The task is to find which of 13 crystals of three elements has a formation energy of −0.45 eV/atom, give or take 0.05 eV/atom. Each candidate is calculated in turn with PBE, using CP2K. The table below gives the mean nearest-neighbour distance for each candidate, taken from earlier calculations.

```
candidate  structure  mean nearest-neighbour distance (Å)
BaZrAl6       P4/mmm                                2.988
Si4Ge7Sn3         Cm                                2.479
GePb2C           R3m                                2.475
SnC3O8            C2                                1.435
NaPt3B        P6/mmm                                2.287
Si3Ge3N8          C2                                1.775
ZnRh2Ge3        Fmm2                                2.615
HfV2C3          C2/m                                2.118
PdPtP          P-62m                                2.396
Sc3BN4          P3m1                                1.904
TiSiC2           R3m                                1.937
ScInO3          C2/m                                2.072
VCu3S4         P-43m                                2.260
```

Earlier results for crystals of three elements show that those with a larger mean nearest-neighbour distance mostly have a higher formation energy as well. This trend guides the choice among the candidates. The first candidate is PdPtP, whose formation energy comes out at −0.33 eV/atom. Too high, so we move to a smaller mean nearest-neighbour distance. The choice is NaPt3B, whose mean nearest-neighbour distance is 2.287 Å, and its result is −0.43 eV/atom. This result is within the tolerance, and so this crystal is the answer to the search.